The aim is to find the share of N replaced by C at which ZrN (rock salt) has a mean nearest-neighbour distance of 2.2954 Å, to within 0.0030 Å. Each trial setting is calculated with PBE using Quantum ESPRESSO 7.5. Runs are available at 0, 33.3, 66.7 and 100 % and at no other settings.

The search opens with a run at 66.7 %, which gives 2.3288 Å.

This is too high. With a single run we cannot tell which direction to move, so a second run is made at 0 %. It gives 2.2965 Å.

With this result inside the tolerance, we stop after two runs.